Using rev-vdW-DF2 in CP2K 2026.2, we look for the biaxial strain in the (0001) plane that brings the band gap of B2SbP (R3m) to 0.570 eV, within 0.008 eV. Keep in mind that the settings are fixed in advance. Only 0, +1, +2 and +3 % can be used.

At 0 %, the first run gives a value of 0.446 eV.

The first run used a setting at one end of the range, and its value came out too low. Only settings on one side remain, so the next run uses +2 %. It gives 0.575 eV. Since this is close enough to 0.570 eV, the search is complete.